The task is to find the biaxial strain in the (0001) plane at which LiGaGe (P6_3mc) has a strain normal to the plane of 0.42 %. A deviation of 0.08 % is allowed. Each run is a calculation with PBEsol, done in GPAW 26.7.0. A calculation is possible at -2, -1, +1 and +2 %, but at no other setting.

Start with +2 %. The calculation returns −0.70 %. The value so far is too low. We know that a crystal that is stretched in a plane usually gets thinner across it. So the next setting is +1 %, on the side this points to. It gives −0.35 %. By a linear estimate, the target is reached at about −1.2 %. We take −1 %, the nearest setting. The run gives 0.40 %. That is within the tolerance, and no further run is needed.